### CdAs2 (I4_122): share of As replaced by P required for a given mean nearest-neighbour distance

This search determined the share of As replaced by P at which the mean nearest-neighbour distance of CdAs2 (I4_122) equalled 2.3340 Å within 0.0050 Å, using PET-OMat-S+D3(BJ) in UPET 0.3.1. The available settings were limited to 0, 25, 50, 75 and 100 %, and no runs were made at other values.

The search began at 50 %, where the calculation gave 2.4218 Å.

The value lay above the target. Since a single run gave no direction, a second was made at 25 %, giving 2.4408 Å.

The last step had gone the wrong way, so the next run was made on the other side, at 75 %. It gave 2.3499 Å.

The change was in the right direction but too small. A run further along, at 100 %, gave 2.3371 Å.

This lay within the tolerance, and no further settings were tried.

Each of the runs described above appears in the table below, in the order in which it was made.

| share replaced (%) | mean nearest-neighbour distance (Å) |
|---|---|
| 50 | 2.4218 |
| 25 | 2.4408 |
| 75 | 2.3499 |
| 100 | 2.3371 |